# A target bulk modulus among crystals that contain aluminium

We calculate the bulk modulus of 9 crystals that contain aluminium one by one with PET-MAD-S 1.6 in UPET until one reaches 57 GPa within 4 GPa. Previous calculations already determine the formation energy for every candidate, which the table summarises.

| candidate | structure | formation energy (eV/atom) |
|---|---|---|
| ScAlGa2In4N8 | C2 | −0.62 |
| Hf4AlGa | P4/nbm | −0.40 |
| Y3Sc3AlN7 | Cm | −1.91 |
| AlInS3 | P6_3/mmc | −0.94 |
| AlGa7Sb4As4 | Pm | −0.33 |
| Al2Ga2SbAs3 | Amm2 | −0.43 |
| Al2Ga3InAsN5 | P3 | −0.69 |
| Sc2AlN3 | P-3m1 | −1.93 |
| Y6AlGaCd2S14 | P3 | −1.85 |

Among crystals that contain aluminium, a higher formation energy mostly goes with a lower bulk modulus, according to earlier results. The search uses this to pick the next candidate.

For the first candidate, Al2Ga3InAsN5, the calculation yields 158 GPa. Since the result is too high, the next candidate has a higher formation energy. We choose AlGa7Sb4As4 (−0.33 eV/atom) and obtain 57 GPa. The value lies within the tolerance, so this is the crystal in question and no further candidates need checking.